How to tune the lattice parameter c of Cd3SnTe2S2 (P4/mmm) through the pressure

Here we search for the pressure that gives Cd3SnTe2S2 (P4/mmm) a lattice parameter c of 11.86 Å, to within 0.01 Å. The calculations are done with PET-OMat-S, using UPET 0.3.1. It helps to know from the start that runs are possible only at 0, 0.5, 1 and 2 GPa and at no setting in between.

The search starts at 0 GPa, where the result is 12.04 Å. At this point the result is too high. Here a basic fact helps us: pressure usually shortens the lattice parameters. Following it, we choose 1 GPa for the next run and obtain 11.94 Å. A straight line through the last two runs reaches the target at about 1.80 GPa. The nearest setting available is 2 GPa, and it gives 11.86 Å. Because this is within the tolerance, the search is finished after three runs.